In this example we search for a value of the biaxial strain in the (010) plane. At that value, the mean nearest-neighbour distance of Mg6SiGeSn (Imm2) should be 2.8060 Å, give or take 0.0010 Å. We use PBE in GPAW 26.7.0 for every run. Only the following settings can be chosen for a run: 0, +0.8, +1.6 and +2.4 %.

At +0.8 %, the first calculation yields 2.7965 Å. The current value is too low. Here the physics helps, since stretching a crystal usually moves its atoms apart. The next setting is therefore +1.6 %. It gives 2.8058 Å. This is within the tolerance. So the search stops here.